## Which of the films that contain phosphorus came closest to the wanted ionisation energy

Which of 11 films that contain phosphorus had an ionisation energy of 5.450 eV, within 0.030 eV? To find out, we calculated the ionisation energy of one candidate at a time, using PBEsol in SIESTA. As a first step, done beforehand, the crystal structures had been relaxed with PBE.

The band gap of each candidate was already known from earlier calculations. We listed these values in the table below.

| candidate | crystal structure | film | band gap (eV) |
|---|---|---|---|
| In4P3N(11-20) | R3m | 6.1 Å | 0.6 |
| MgSnP2(110) | I-42d | 6.3 Å | 0.6 |
| KLi2PS4(100) | I-42m | 9.8 Å | 2.6 |
| Al4Ga2As3P3(100) | – | 8 Å, P at the surface | 1.2 |
| Al2GaIn2P5(010) | Cm | 4.0 Å | 2.0 |
| LiP5(100) | Pna2_1 | 5.3 Å | 0.6 |
| Al2PN(11-20) | R3m | 5.2 Å | 0.7 |
| MgSiP2(010) | Pna2_1 | 12.1 Å | 1.6 |
| Ga3SbAsP(11-20) | P3m1 | 6.2 Å | 0.3 |
| GaP(110) | zinc blende | 15.6 Å | 1.1 |
| Al5P3N2(11-20) | R3m | 7.2 Å | 1.5 |

From earlier results we knew that, for films that contain phosphorus, the ionisation energy mostly rose with the band gap. So when we needed a higher ionisation energy, we looked at candidates with a larger band gap. The search started with LiP5(100). The calculation gave 4.419 eV. Too low. We moved to a crystal with a larger band gap and chose KLi2PS4(100), at 2.6 eV. Its result was 5.630 eV. Too high. We moved to a crystal with a smaller band gap and chose Al2GaIn2P5(010), at 2.0 eV. Its result was 5.640 eV. The calculation for Al2GaIn2P5(010) moved away from the target. This went against the rule of thumb, so the band gap did not tell the whole story. The search continued. Since the value was too high, the next candidate needed a smaller band gap. We took Al5P3N2(11-20) (1.5 eV), which gave 5.311 eV. A straight line through the last two results put the target at a band gap of about 1.7 eV. Of the candidates left, MgSiP2(010) came nearest (1.6 eV), and it gave 5.468 eV. The value lay within the tolerance, so this crystal was the one, and the search was complete after five runs.